Which strain along [110] under uniaxial stress brings the mean nearest-neighbour distance of Ca3PbO (Pm-3m) to 2.6270 Å, within 0.0007 Å, was established by successive r2SCAN calculations with VASP 6.6.1. Only the settings -1, 0, +1 and +2 % can be examined, as the runs are restricted to these values.

The search begins at 0 %, where the value is 2.6237 Å. Because stretching a crystal usually moves its atoms apart, a result that is too low points to the side of the range where +2 % lies, and the run at that setting gave 2.6272 Å. This is close enough to the target of 2.6270 Å, and the search ended after two runs.